Which of 11 crystals with the cubic Laves structure has a density within 0.2 g/cm³ of 8.1 g/cm³? Candidates are calculated one by one with PBEsol in the unnamed plane-wave code. Known values of mean atomic mass for all candidates are listed here.

\begin{tabular}{lr}
\hline
candidate & mean atomic mass (u) \\
\hline
ScCo2 & 54 \\
NaNi2 & 47 \\
ScNi2 & 54 \\
HfFe2 & 97 \\
NbMo2 & 95 \\
HfCo2 & 99 \\
ZrCo2 & 70 \\
ScIr2 & 143 \\
ZrMo2 & 94 \\
MnCo2 & 58 \\
TiCo2 & 55 \\
\hline
\end{tabular}

In earlier results for crystals with the cubic Laves structure, the mean atomic mass and the density mostly rise together: a higher mean atomic mass comes with a higher density. This is used to select candidates.

1. Starting with ScNi2, the result is 6.8 g/cm³.
2. The value falls short of the target, so the search moves to a higher mean atomic mass. ZrCo2, at 70 u, gives 8.8 g/cm³.
3. On a linear estimate, the target corresponds to a mean atomic mass of about 64 u. Among the candidates not yet tried, MnCo2 is closest with 58 u. Its result is 8.2 g/cm³.

This is within the tolerance. The search ends after three runs with this crystal.